### The strain along a shortest lattice vector under uniaxial stress needed for a given minimum direct gap of WMoO6 (single layer)

Calculations with rev-vdW-DF2 in CP2K 2026.2 are used to find at which strain along a shortest lattice vector under uniaxial stress the minimum direct gap of WMoO6 (single layer) equals 2.029 eV, within 0.007 eV. Calculations are available only at 0, +0.5, +1 and +1.5 %.

At +1.5 %, the first calculation gives 1.882 eV. At the first setting, which lies at the edge of the range, the value was too low. The search continues on the only side left, with +1 %, and the result is 1.931 eV. The last two runs, joined by a straight line, point to about 0.00 %. The nearest setting on offer is 0 %. It gives 2.027 eV. The target is reached within the tolerance, and the search finishes here.